Pressure as a control parameter for the change in volume per atom of YAlO3 (cubic perovskite)

Calculations at the r2SCAN level with VASP were used to find the pressure for which the change in volume per atom of YAlO3 (cubic perovskite) equals −5.587 % to within 0.300 %. Only the settings 5, 10, 15 and 20 GPa could be sampled in the calculations.

The search was started at 5 GPa, where −2.105 % was found. The first run sat at the edge of the available settings and exceeded the target. The search therefore moved inward to 15 GPa, where the result was −5.736 %. This result agrees with the target within the tolerance, so that no further runs were required. Exactly −5.587 % would be reached at approximately 14.59 GPa, as estimated by interpolation between the runs.